The search determines the biaxial strain in the (001) plane at which the in-plane stress of ZnCu2O4 (I4_1/a) reaches 4.894 GPa to within 0.600 GPa, using PBEsol calculations in VASP. Results are available solely for -2.4, -1.2, +1.2 and +2.4 %.

Initially, at +1.2 %, the value is 2.890 GPa. With the current value too low, the search moves to +2.4 %, because more stretching needs more tensile stress. This setting gives 4.969 GPa. This meets the target within the tolerance and concludes the search.